Finding the share of Ga replaced by In that gives GaAlP2 (R3m) a chosen density

For GaAlP2 (R3m), the question is which share of Ga replaced by In brings the density to 3.59 g/cm³ within 0.02 g/cm³. Calculations with PBE in the unnamed code were used to find out. In practice, runs were possible at the following settings and no others: 0, 33.3, 66.7 and 100 %.

A first run was made at 33.3 %, and the result is 3.32 g/cm³. The result is too low, and a second point is needed to know which way to go. At 66.7 % the value is 3.47 g/cm³. A linear estimate based on the last two runs gives about 93 %. The nearest available setting is 100 %, and there the result is 3.60 g/cm³. The result is within the tolerance of the target, so the search finished after three runs.